Searching films with (001) faces that contain titanium for a wanted density of states near the Fermi level

Which of 9 films with (001) faces that contain titanium has a density of states near the Fermi level of 2.14 states/eV per atom, within 0.05 states/eV per atom? We calculate the density of states near the Fermi level with PBE in GPAW, one candidate at a time. Earlier calculations give us a starting point: the mean nearest-neighbour distance of each candidate, shown in the table below.

```
candidate,crystal structure,film,mean nearest-neighbour distance (Å)
Ti3Sn(001),Cmcm,7.1 Å,2.82
Ti2MoSi6(001),C222,6.5 Å,2.57
Ti(001),fcc,12.3 Å,2.83
TiTaSi4(001),–,"9 Å, Ta at the surface",2.56
Ti5Te4(001),I4/m,5.6 Å,2.72
TiAl3Pt(001),–,"10 Å, Pt at the surface",2.62
TiRuSi(001),Pnma,7.2 Å,2.44
Ti2NbN3(001),I4/mmm,12.9 Å,2.09
TiVSi4(001),P2/c,8.1 Å,2.47
```

Earlier results for films with (001) faces that contain titanium show that those with a larger mean nearest-neighbour distance mostly have a higher density of states near the Fermi level as well. We use this to guide the choice among the candidates.

Our first calculation is for TiVSi4(001), with a result of 0.65 states/eV per atom.

Too low. The next candidate should have a larger mean nearest-neighbour distance, so we pick Ti(001), with 2.83 Å, and get 2.13 states/eV per atom.

With that, this crystal meets the target of 2.14 states/eV per atom, and no further candidates need checking.